# Searching crystals of four elements for a given volume per atom

I wanted one of 15 crystals of four elements with a volume per atom of 22.32 Å³, within 1.00 Å³. The candidates were calculated one by one with PBEsol in VASP.

These are the candidates, along with their mean atomic mass, which is already known:

```json
[
  {"candidate": "MgHg4Te2Se3", "structure": "R3m", "mean atomic mass (u)": 132},
  {"candidate": "SrCaLi2H6", "structure": "P4/mmm", "mean atomic mass (u)": 15},
  {"candidate": "K3NaAl2In2", "structure": "P-4m2", "mean atomic mass (u)": 53},
  {"candidate": "Cd8Te3Se4S", "structure": "R3m", "mean atomic mass (u)": 102},
  {"candidate": "K4HgAsP", "structure": "R3m", "mean atomic mass (u)": 66},
  {"candidate": "Cd2SnSeS2", "structure": "Imm2", "mean atomic mass (u)": 81},
  {"candidate": "Al3CoPtRu", "structure": "P4mm", "mean atomic mass (u)": 73},
  {"candidate": "Sc2CoSiAs4", "structure": "P-6m2", "mean atomic mass (u)": 60},
  {"candidate": "LuYAgOs", "structure": "F-43m", "mean atomic mass (u)": 140},
  {"candidate": "CoCuSeO", "structure": "R3m", "mean atomic mass (u)": 54},
  {"candidate": "V2MnGaO6", "structure": "R3", "mean atomic mass (u)": 32},
  {"candidate": "NaInGeF6", "structure": "F-43m", "mean atomic mass (u)": 36},
  {"candidate": "K4AlAgSn2", "structure": "C2/m", "mean atomic mass (u)": 66},
  {"candidate": "Al5CoNi2Ru", "structure": "Pmm2", "mean atomic mass (u)": 46},
  {"candidate": "Sr2HfTaO6", "structure": "C2/m", "mean atomic mass (u)": 63}
]
```

Earlier results for crystals of four elements show that a higher mean atomic mass mostly goes with a larger volume per atom, so that's a useful guide for picking the next candidate.

Starting with Cd8Te3Se4S, the calculated volume per atom is 29.94 Å³. That's above the target. Next is K4HgAsP, whose mean atomic mass is lower at 66 u, and it gives 36.09 Å³. K4HgAsP went in the opposite direction to what the mean atomic mass suggested, so the mean atomic mass is only a rough guide. Since the result is above the target, I picked a crystal with a lower mean atomic mass, SrCaLi2H6 with 15 u, and got 9.88 Å³. Going by a straight line through the last two results, the target sits at roughly 39 u in mean atomic mass. Next is NaInGeF6 (36 u), the closest match left, at 15.66 Å³. The linear estimate from the last two results is a mean atomic mass of about 60 u. Sc2CoSiAs4 comes closest among those left, with 60 u, and gives 22.64 Å³. This one meets the target of 22.32 Å³, so the search ends here after five runs.